# Al3B4N7 (Cm): finding the pressure that gives the wanted minimum direct gap

We want the minimum direct gap of Al3B4N7 (Cm) to be 3.406 eV, give or take 0.020 eV. The setting we change is the pressure. Each run is an r2SCAN+rVV10 calculation in the unnamed plane-wave code. Pick from 0, 2, 4, 6 and 8 GPa. Those are the only settings we can run.

The first try is at 2 GPa, and it gives 3.782 eV. The result is too high. To see which way to go, we need a second run. At 0 GPa we get 3.906 eV. Using a straight line through the last two runs, we expect the target near 8.1 GPa. The closest setting is 8 GPa, and it gives 3.409 eV. This is close enough to the target of 3.406 eV, and we stop after three runs.